The target is an in-plane stress of -9.56 GPa for BeO (zinc blende), with a tolerance of 0.90 GPa, and the setting to be varied is the biaxial strain in the (111) plane. The calculations are done with PBE in Quantum ESPRESSO 7.5. Runs can be carried out only at -1.6, -0.8, +0.8 and +1.6 %, so the answer has to be found among these settings.

At +1.6 %, the first run gives a value of 8.00 GPa. So far the value is too high. Since more stretching needs more tensile stress, the next setting should lie on the side that corrects this, and -0.8 % was chosen. It gave -4.51 GPa. A straight line through the last two results reaches the target at about -1.77 %. The nearest available setting is -1.6 %, which gives -9.30 GPa. This result lies close enough to the target, so no further runs are needed.